Which share of As replaced by P brings the lattice parameter b of In2BAs3 (Imm2) to a set value?

We look for the share of As replaced by P that brings the lattice parameter b of In2BAs3 (Imm2) to 11.893 Å, with a tolerance of 0.020 Å. Each run uses PBEsol in the unnamed plane-wave code. You can run the calculation only at 0, 16.7, 50, 83.3 and 100 %.

A first calculation at 50 % gives 11.616 Å. That is too low, and one run does not show which way to go, so the second run uses 100 %. It gives 11.435 Å. The direction was wrong. A run at 0 %, on the opposite side, gives 11.901 Å. This lies within the tolerance, so the search stops.